**Screening crystals of two elements by mean nearest-neighbour distance**

Among 13 crystals of two elements, we look for one with a mean nearest-neighbour distance of 3.0840 Å ± 0.0300 Å. Candidates are calculated one by one with SevenNet-l3i5 in SevenNet 0.13.0. Known beforehand is the mean atomic mass of every candidate:

| candidate | structure | mean atomic mass (u) |
|---|---|---|
| ZrH2 | fluorite | 31.08 |
| Ni5Pt | Cmmm | 81.42 |
| NiSi | P4/mmm | 43.39 |
| NbSi2 | I4/mmm | 49.69 |
| AlCl3 | ReO3 type | 33.33 |
| YSb | rock salt | 105.33 |
| Fe7Ni | Fm-3m | 56.20 |
| TiPd7 | Fm-3m | 99.10 |
| RhBi | NiAs type | 155.94 |
| TaP | WC type | 105.96 |
| NiPt2 | I4/mmm | 149.62 |
| HgTe | rock salt | 164.09 |
| LiCu3 | I4/mmm | 49.39 |

Guide: among crystals of two elements, earlier results link a higher mean atomic mass with a larger mean nearest-neighbour distance in most cases.

1. For NiSi, the first candidate, the mean nearest-neighbour distance is 2.4705 Å.
2. The value falls short of the target, so the choice moves to a higher mean atomic mass. RhBi (155.94 u) gives 2.8061 Å.
3. Too low, so next a crystal with a higher mean atomic mass: HgTe, at 164.09 u. It gives 3.0769 Å.

This crystal meets the target 3.0840 Å, and the search ends.